The task is to find, among 15 crystals of space group P3m1, one with a transverse speed of sound of 1.07 km/s, within 0.10 km/s. Candidates are calculated one after another with PET-OMat-S in UPET.

The mean nearest-neighbour distance of each candidate is known from earlier calculations and is listed in the table below.

| candidate | mean nearest-neighbour distance (Å) |
|---|---|
| Sr4AlGa3Si4H4 | 2.122 |
| InAlSb2 | 2.745 |
| TiInAs2 | 2.562 |
| Ti2MoCN2 | 2.117 |
| Zn3Cd3SeS5 | 2.422 |
| Cs3SbAsBr9 | 2.962 |
| InCuAuSb | 2.712 |
| Al2Ga3BN6 | 1.796 |
| AlSbAsN | 2.160 |
| FeCo4Ni3 | 2.462 |
| HgCdTe2 | 2.876 |
| AlCuAg2 | 2.639 |
| VSnPbC | 2.254 |
| AlGaBiSb | 2.728 |
| Cd6TeSeS4 | 2.602 |

For crystals of space group P3m1, earlier results suggest that the transverse speed of sound is mostly lower where the mean nearest-neighbour distance is larger. We use this as a guide.

1. We start with AlCuAg2, which gives 1.73 km/s.
2. This is too high, so we move to a crystal with a larger mean nearest-neighbour distance: InAlSb2, with 2.745 Å. It gives 2.14 km/s.
3. InAlSb2 does not follow the rule of thumb, since its result lies further from the target. So the mean nearest-neighbour distance is not all that counts, and the search continues. Because the last result is too high, the next choice is Cs3SbAsBr9, a crystal with a larger mean nearest-neighbour distance (2.962 Å). It gives 1.08 km/s.

This matches the target of 1.07 km/s within the tolerance, so this crystal is the one we were looking for, found after three runs.